This search covers 10 crystals that contain silicon. The goal is a minimum direct gap of 6.66 eV, within 0.20 eV. Candidates are calculated one at a time with HSE06@PBE in GPAW. The structures used here come from an earlier relaxation with LDA.

We already have the mean atomic mass of each candidate. The table shows these values.

| candidate | mean atomic mass (u) |
|---|---|
| Si3GeO8 (C2) | 24 |
| SiTe2O6 (P2_1/c) | 42 |
| ZrHfSiGeO8 (I-4m2) | 42 |
| HfSi3O8 (R3m) | 33 |
| Si3Ge (P-4m2) | 39 |
| Si5Ge3 (Amm2) | 45 |
| Si2GeO6 (C222) | 25 |
| Ga2Cd3SiO8 (Cm) | 45 |
| MgSiO3 (Pbcn) | 20 |
| Hf3Si3N8 (R3) | 52 |

We know something about crystals that contain silicon from earlier results. When their mean atomic mass rises, their minimum direct gap mostly falls. So a candidate with a higher mean atomic mass likely has a smaller minimum direct gap.

The first calculation is for Ga2Cd3SiO8. It gives 2.31 eV. The result is below the target. The next candidate should have a lower mean atomic mass. We take Si2GeO6, whose mean atomic mass is 25 u. It gives 6.77 eV. This is the crystal we were looking for. The search stops here.